Biaxial strain in the (010) plane and the strain normal to the plane of ZrMo2O8 (C2/c): locating a target value

We want the strain normal to the plane of ZrMo2O8 (C2/c) to be 3.67 %, within 0.60 %. The question is which biaxial strain in the (010) plane gives this. Calculations with PBE in GPAW 26.7.0 answer it. The runs can be done at -3, -1.5, +1.5 and +3 %. No other settings are possible.

First, a run at +1.5 %. This gives -1.83 %.

The value so far is too low. We know that a crystal that is stretched in a plane usually gets thinner across it. So the next setting is -1.5 %, on the side this points to. It gives 2.33 %.

A straight line through the last two runs reaches the target at about -2.5 %. The nearest setting available is -3 %. It gives 5.29 %.

No setting meets the tolerance. The target 3.67 % falls between the results for -3 % and -1.5 %, which are neighbouring settings. The closer of the two is -1.5 %. It gives 2.33 %. A linear estimate puts the target at about -2.2 %.

All runs so far are collected in the following table, in order.

```json
[
  {"strain (%)": 1.5, "normal strain (%)": -1.83},
  {"strain (%)": -1.5, "normal strain (%)": 2.33},
  {"strain (%)": -3, "normal strain (%)": 5.29}
]
```